Among 9 crystals of space group P1, the aim is to find one with a bulk modulus of 26.2 GPa, within 6.0 GPa, calculating one candidate at a time with PET-OMAD-S in UPET 0.3.1. For each candidate, the volume per atom is already known from earlier calculations and is given in the following table.

\begin{tabular}{lr}
\hline
candidate & volume per atom (Å³) \\
\hline
Mg3ZnSi4N8 & 10.57 \\
Te5Se & 30.17 \\
Si5Ge7P16 & 19.98 \\
LiZnPTeSe3 & 25.66 \\
YAlGaN3 & 12.72 \\
TaNbV2O10 & 12.91 \\
Cs8Mg4SbAs3I4 & 42.77 \\
Sc2GeTe2Se2 & 25.47 \\
AlGa10SbP12 & 20.74 \\
\hline
\end{tabular}

The choice of the next candidate draws on earlier results for crystals of space group P1: there, a larger volume per atom mostly accompanies a lower bulk modulus. The first candidate is AlGa10SbP12, with a bulk modulus of 73.1 GPa. To bring the value down, the next candidate is Te5Se, whose volume per atom is larger at 30.17 Å³. The result is 26.9 GPa. This crystal is therefore the one that was sought.